Choice of pressure to reach a specified change in volume per atom for NaLiTa2S6 (R32)

For NaLiTa2S6 (R32), the pressure is sought at which the change in volume per atom equals -10.080 % within 0.600 %. The search uses PBEsol as implemented in VASP. The available runs are restricted to 5, 10, 15 and 20 GPa.

At 20 GPa, the starting point, the result is -16.576 %.

The first run was made at one end of the range of settings, and its value came out too low. Only settings on one side of it therefore remain, so 10 GPa was run next, giving -9.838 %.

This is within tolerance of the target, so the search ends here.